For CdSnO2 (P4mm), the pressure required to bring the lattice parameter c to 4.058 Å, within 0.020 Å, was established by a series of LDA calculations with CP2K. Runs can be performed only at the settings 0, 1.5, 3 and 4.5 GPa, and no intermediate values are accessible.

A value of 4.022 Å resulted from the initial run at 4.5 GPa. The value obtained so far was too low. Since pressure usually shortens the lattice parameters, the search moved to 3 GPa, which gave 4.111 Å. The target of 4.058 Å falls between the results obtained with 3 GPa and 4.5 GPa, which are neighbouring settings, yet neither result lies within the tolerance. The nearer value, 4.022 Å, corresponds to 4.5 GPa. An estimate of approximately 3.9 GPa is obtained by linear interpolation.